The aim is to find the biaxial strain in the (0001) plane at which CsTlPb2F6 (R3) has an in-plane stress of −0.41 GPa, to within 0.05 GPa. Each run uses PBE in CP2K. The accessible settings are limited to -1, -0.5, +0.5 and +1 %.

Starting at +1 %, the calculation returns 0.46 GPa. The value so far is too high. Since more stretching needs more tensile stress, the next setting is +0.5 %. It gives 0.25 GPa. A straight line through the last two runs reaches the target at about −1.07 %. The nearest available setting is −1 %, which gives −0.44 GPa. The search ends here, after three runs. The result is within the tolerance.